This section identifies which of 13 crystals that contain silicon reaches a band gap of 1.56 eV to within 0.20 eV. Each candidate is calculated in turn with PBE0@PBE in GPAW. The crystal structures had been relaxed with PBEsol before these calculations. The table below gives the known mean atomic mass for every candidate.

```
candidate          mean atomic mass (u)
LaTaSi2O8 (I-4m2)                  42.0
SiSnS3 (R3c)                       48.6
SiGe (C2/c)                        50.4
ZnSiN2 (P3m1)                      30.4
Si3Ge3N8 (Imm2)                    29.6
Si3Sn (P-4m2)                      50.7
NaLiCdSiO4 (Pmm2)                  29.3
ZrHfSiGeO8 (Pm)                    41.5
Si3Ge2 (C2/m)                      45.9
SiGeN2O (P2_1)                     28.9
MgSiAs2 (I-42d)                    50.6
ZrHfSiGeO8 (I-4)                   41.5
Hf5SiN8 (F-43m)                    73.8
```

The choice of candidates follows a trend from earlier results for crystals that contain silicon: a higher mean atomic mass mostly comes with a smaller band gap.

1. LaTaSi2O8 is calculated first and gives a band gap of 5.70 eV.
2. The value is too high. We therefore turn to Si3Sn, whose mean atomic mass is higher at 50.7 u, and obtain 1.26 eV.
3. A straight line through the last two results puts the target at a mean atomic mass of about 50.1 u. Of the remaining candidates, SiGe comes nearest (50.4 u), and it gives 1.64 eV.

It is the crystal that was looked for, and the search ends here.